### Locating a crystal with a given lattice parameter a among crystals of the CdI2 type

In this exercise, the lattice parameter a of 10 crystals of the CdI2 type is calculated one candidate at a time, using SevenNet-l3i5+D3(BJ) in SevenNet, until one comes within 0.020 Å of 3.618 Å.

Each candidate is listed below together with its mean atomic mass, which is known in advance.

```
candidate	mean atomic mass (u)
SnO2	50.2
HfS2	80.9
HfO2	70.2
SnSe2	92.2
SnS2	60.9
ZrSe2	83.1
MgCl2	31.7
PtO2	75.7
CdI2	122.1
PtS2	86.4
```

Earlier results for crystals of the CdI2 type show that those with a higher mean atomic mass mostly have a larger lattice parameter a, and we use this to guide the choice.

The search begins with HfO2, for which the result is 3.227 Å. The value lies below the target, and the next choice is therefore SnSe2, with a higher mean atomic mass of 92.2 u. Its result is 3.834 Å. The last two results, joined by a straight line, point to a mean atomic mass near 84.4 u. We therefore try ZrSe2 (83.1 u), the nearest remaining candidate, and obtain 3.747 Å. From a straight line through the two most recent results, we need a mean atomic mass of about 69.6 u. PtO2, with 75.7 u, is the closest of the remaining candidates and gives 3.153 Å. A straight line through the last two results puts the target at a mean atomic mass of about 81.5 u. Of the remaining candidates, HfS2 comes nearest (80.9 u), and it gives 3.602 Å. The target of 3.618 Å is met within the tolerance, so this is the crystal we wanted.